**Finding the share of Ga replaced by La at which GaAgO2 (R-3m) has the wanted lattice parameter a**

We want to find the share of Ga replaced by La at which the lattice parameter a of GaAgO2 (R-3m) comes to 3.552 Å, to within 0.040 Å, using SevenNet-0 calculations in SevenNet. We can run the calculation at 0, 33.3, 66.7 and 100 %, but not at settings between these values.

Our first calculation was done at 0 %. It gives 3.038 Å. The first run already used the setting at the end of the range, and its value came out too low. Only settings on one side remain, so the next run used 33.3 %, which gave 3.262 Å. Drawing a straight line through the last two results puts the target at roughly 76 %. The next run was therefore at 66.7 %, the nearest available setting, and gives 3.554 Å. This result is inside the tolerance, so the search is complete.